Setting share of Se replaced by S to obtain a target lattice parameter a for InSe (rock salt)

The aim was to find the share of Se replaced by S at which the lattice parameter a of InSe (rock salt) reached 5.6012 Å, within 0.0100 Å. Calculations with LDA in CP2K 2026.2 were used to answer this. The workflow allowed runs at 0, 25, 50, 75 and 100 % and at no other settings.

A first calculation was made at 50 %. The result was 5.6638 Å. Being too high, the first result alone did not indicate which way to move. A second run at 100 % gave 5.5463 Å. The last two runs, joined by a straight line, pointed to about 77 %. At 75 %, the closest available setting, the result was 5.6067 Å. With the result within the tolerance around the target of 5.6012 Å, the search was complete after three runs.

The complete set of runs, in the order they were submitted, is given in the table that follows.

\begin{tabular}{lr}
\hline
share replaced (\%) & a (Å) \\
\hline
50 & 5.6638 \\
100 & 5.5463 \\
75 & 5.6067 \\
\hline
\end{tabular}